The aim is to find, among 9 crystals that contain caesium, one with a band gap on the k-point mesh of 4.74 eV, give or take 0.10 eV. Candidates are calculated one by one with PBE+U in VASP. Zero stands for any gap under 0.1 eV.

The table below shows each candidate's formation energy, as found in earlier calculations.

```
candidate              formation energy (eV/atom)
CsHfCoF7 (Cmcm)                             -3.43
CsMn4O5F (P-4m2)                            -1.83
Cs2FeCu3O4 (Ibam)                           -1.00
CsLiMnO3 (Cmcm)                             -1.90
Cs3ZnNi2F9 (P6_3/mmc)                       -2.67
Cs4NiO3 (P-1)                               -1.23
CsCoF3 (C2)                                 -2.64
CsVGaO4 (Imm2)                              -2.31
Cs2Co2As2O7 (Cm)                            -1.66
```

The choice is guided by a trend seen earlier for crystals that contain caesium: those with a higher formation energy tend to have a smaller band gap on the k-point mesh. First up is Cs4NiO3, which gives 1.63 eV. Below target. Next is Cs3ZnNi2F9, chosen for its lower formation energy (-2.67 eV/atom), and it gives 4.73 eV. This crystal meets the target, so the search is done.